Among 8 crystals of space group P2_1/m, we look for a minimum direct gap of 0.8 eV within 0.1 eV. Candidates are run one after another with r2SCAN+rVV10 in VASP. From earlier calculations, the volume per atom of every candidate is already known:

```
candidate  volume per atom (Å³)
HfS3                      20.33
HfSeS                     23.90
PbTeO3                    17.03
WMoTe3Se                  24.66
CuBiO2                    15.69
Si5Sn                     22.14
Ge4TeSe3                  24.85
Mo2SeS3                   18.77
```

For crystals of space group P2_1/m, earlier results mostly pair a larger volume per atom with a smaller minimum direct gap. Candidates are picked with this in mind.

The first candidate is WMoTe3Se, with a minimum direct gap of 1.1 eV. Too high. Moving to a larger volume per atom, we try Ge4TeSe3 (24.85 Å³) and get 0.9 eV. The search is therefore over: this crystal meets 0.8 eV.